For Mg5ZnO6 (C2/m), the density should come to 6.9 g/cm³, within 0.1 g/cm³, and the task is to find the share of Mg replaced by Cd that does this. Calculations are made with MACE-MPA-0 in MACE. Runs are possible only at the following settings: 0, 40, 60, 80 and 100 %.

First run: at 100 %, the value is 7.7 g/cm³. The starting point was the extreme setting, and the value it produced was too high. Because no setting lies further out, the remaining candidates are all on one side. Running 80 % gives 7.1 g/cm³. The value changed the right way but not enough, so I go on to 40 %, which gives 5.7 g/cm³. The results at 40 % and 80 % bracket the target. A run at 60 %, between the two, gives 6.5 g/cm³. Between 60 % and 80 % the result passes the target of 6.9 g/cm³, but neither of these two neighbouring settings lands within the tolerance. The nearest result is 7.1 g/cm³, from 80 %. A straight-line estimate puts the target at about 73 %.